**Searching among chlorine-doped crystals for a wanted substitution energy**

Among 12 chlorine-doped crystals, one with a substitution energy of 3.40 eV is wanted. Results within 0.20 eV count as a match. The substitution energy comes from PBE calculations in Quantum ESPRESSO, done for one candidate after another.

The table below lists the distance to the site's neighbours of each candidate. These values come from earlier calculations.

| candidate | crystal structure | defect | mean distance to neighbours (Å) |
|---|---|---|---|
| SnS2 | Fd-3m | Cl-doped, cell of 24 atoms | 2.81 |
| ZrCd2O4 | spinel | Cl-doped, cell of 28 atoms | 2.72 |
| Ca3PbF8 | Cmmm | Cl-doped, cell of 24 atoms | 2.91 |
| NaBr | rock salt | Cl-doped, cell of 32 atoms | 2.93 |
| LaRu3B2 | P6/mmm | Cl-doped, cell of 36 atoms | 2.35 |
| MgCdTe2 | P3m1 | Cl-doped, cell of 36 atoms | 3.04 |
| CdTe | zinc blende | Cl-doped, cell of 32 atoms | 2.92 |
| Ta2O5 | Cmmm | Cl-doped, cell of 28 atoms | 2.48 |
| PbS | rock salt | Cl-doped, cell of 32 atoms | 3.14 |
| CaF2 | fluorite | Cl-doped, cell of 24 atoms | 2.58 |
| SrAg4PbO4 | C2 | Cl-doped, cell of 30 atoms | 2.59 |
| Pb2SeS | R-3m | Cl-doped, cell of 28 atoms | 3.19 |

Among chlorine-doped crystals, a larger distance to the site's neighbours mostly goes with a lower substitution energy. This is known from earlier results. It helps us choose the next candidate.

1. The first candidate is Cl-doped PbS. Its substitution energy comes out as -0.21 eV.
2. This result is too low. So the next candidate should have a smaller distance to the site's neighbours. I chose Cl-doped Ta2O5, with a distance to the site's neighbours of 2.48 Å. It gives 3.49 eV.

This crystal meets the target. No further candidates need to be checked.